For WO3 (P4/ncc), the thickness of a film with (100) faces is sought at which the minimum direct gap equals 1.2 eV to within 0.1 eV. The calculations employ PBEsol and were run in Quantum ESPRESSO. Only the settings 5.3, 7.9, 10.5 and 13.2 Å are open to calculation in the present work.

The initial run was made at 5.3 Å and produced 2.6 eV. The first run used the setting at one end of the range, and its value came out too high. That leaves only the settings on one side, so 10.5 Å is tried next. It gives 1.5 eV. As the last step did not go far enough, though in the right direction, the next setting was 13.2 Å. It produced 1.1 eV. The tolerance is met, and the search is accordingly closed.